## Selection of a crystal by elastic constant C11 from crystals of space group P4/mmm that contain chlorine

Which of 10 crystals of space group P4/mmm that contain chlorine has an elastic constant C11 of 54.24 GPa, within 2.00 GPa? The elastic constant C11 is calculated with PBEsol in Quantum ESPRESSO, one candidate at a time. Earlier calculations give the formation energy of each candidate:

```
candidate	formation energy (eV/atom)
NaLiCl2	-1.8280
Tl2BrCl	-0.9282
CsPbBrCl2	-1.5034
SrCaPCl	-1.6276
BaSrCl4	-2.6046
Li6BrClO2	-1.8274
BaNa4S2Cl2	-1.4638
K2NiCl4	-1.4239
Rb4HCl3	-1.5317
K2PtCl4	-1.3890
```

The choice of the next candidate follows a trend from earlier results for crystals of space group P4/mmm that contain chlorine: where the formation energy is higher, the elastic constant C11 is mostly lower. The first candidate is K2NiCl4. Its elastic constant C11 comes out as 31.46 GPa. This is too low, so the next candidate has a lower formation energy: NaLiCl2, with -1.8280 eV/atom. It gives 53.02 GPa. The search ends with this crystal.